## The density of Ga2In2As3P (Pm) as a function of biaxial strain in the (001) plane

For Ga2In2As3P (Pm), the biaxial strain in the (001) plane is sought at which the density equals 5.198 g/cm³ to within 0.010 g/cm³. The calculations employ PET-OMat-S and were run in UPET. It should be noted that results can be obtained only at -3.6, -2.4, -1.2 and 0 %.

The initial run was made at 0 % and produced 5.035 g/cm³. It is established that stretching a crystal usually lowers its density. Given that the value so far is too low, the next setting to examine is −2.4 %, and its result is 5.203 g/cm³. The tolerance is met, and the search is accordingly closed. An interpolation between the runs indicates that a value of exactly 5.198 g/cm³ corresponds to roughly −2.33 %.